## Hg3Te2S (P3m1): setting lattice parameter a by share of Hg replaced by Zn

Hg3Te2S (P3m1): the share of Hg replaced by Zn that gives a lattice parameter a of 4.197 Å within 0.020 Å is sought. Each run uses PBE in GPAW 26.7.0. Only 0, 11.1, 44.4, 77.8 and 100 % are open for calculation.

At 0 % the result is 4.552 Å. Starting at an end of the range gave a value that was too high. That leaves settings on one side only. The next run uses 11.1 % and gives 4.513 Å. The last step helped but fell short. Going on to 77.8 % gives 4.278 Å. Still short of the target. Further on, at 100 %: 4.200 Å. Close enough to the target of 4.197 Å. Search finished.